For ZrNiPt2Ge4 (Pm), the strain along [010] under uniaxial stress is sought at which the uniaxial stress equals 1.785 GPa to within 0.200 GPa. The runs were made in VASP 6.6.1 with PBEsol. The runs are limited to -2, -1, +1 and +2 %, and no other settings can be calculated.

A first run was made at -2 %, giving -1.968 GPa. The value obtained so far is too low. Since more stretching needs more tensile stress, the next run is made with -1 %, which gives -0.955 GPa.

A linear estimate from the last two runs places the target near +1.7 %. The closest available setting is +2 %, where 1.729 GPa was obtained. The value is accepted, since it falls within the tolerance of the target. The search ends after three runs.